Candidates: 12 point defects in crystals that contain tungsten. Wanted: a substitution energy of -2.3 eV, tolerance 0.3 eV. The substitution energy is computed candidate by candidate with r2SCAN in VASP.

For each candidate, the change in volume per atom is already known from earlier calculations. The values are:

| candidate | crystal structure | defect | change in volume (%) |
|---|---|---|---|
| Ta4W2CN5 | Pm | S-doped, cell of 24 atoms | 3.9 |
| NiWP | P-62m | As-doped, cell of 27 atoms | 1.2 |
| TiAl6W | C2/m | In-doped, cell of 24 atoms | 2.1 |
| BaWO4 | I4_1/a | Cs-doped, cell of 24 atoms | 4.2 |
| HfWCN | P3m1 | Nb-doped, cell of 36 atoms | -0.4 |
| HfWO4 | Cmmm | Ta-doped, cell of 24 atoms | 0.7 |
| Li2WSnO6 | R3 | Hg-doped, cell of 40 atoms | 3.9 |
| W3MoN4 | P-6m2 | C-doped, cell of 24 atoms | 0.1 |
| WMoO6 | P4/nmm | Ta-doped, cell of 32 atoms | 0.8 |
| WN | P6_3mc | V-doped, cell of 32 atoms | -0.8 |
| W3Si5Ge | Fmm2 | Mo-doped, cell of 27 atoms | 0.0 |
| Ti3WSi4 | Pmm2 | Sc-doped, cell of 32 atoms | 1.3 |

Guide for this search: among point defects in crystals that contain tungsten, those with a larger change in volume per atom mostly have a higher substitution energy. This comes from earlier results.

The first candidate is Cs-doped BaWO4. Its substitution energy comes out as 6.2 eV. The result is above the target. V-doped WN has a smaller change in volume per atom (-0.8 %) and is tried next. It gives -2.1 eV. This is the crystal that was looked for. The search ends here.